Finding the pressure that gives CuBiSbCl (P3m1) the wanted lattice parameter c

The question is at which pressure the lattice parameter c of CuBiSbCl (P3m1) reaches 8.227 Å, within 0.010 Å. I answered it with LDA calculations in CP2K. I can only run it at 0, 0.5, 1 and 2 GPa.

At 1 GPa, the first result is 8.171 Å.

Right now the value is too low. Since pressure usually shortens the lattice parameters, I moved to 0.5 GPa. The value there is 8.230 Å.

This one is within the tolerance. The search is finished.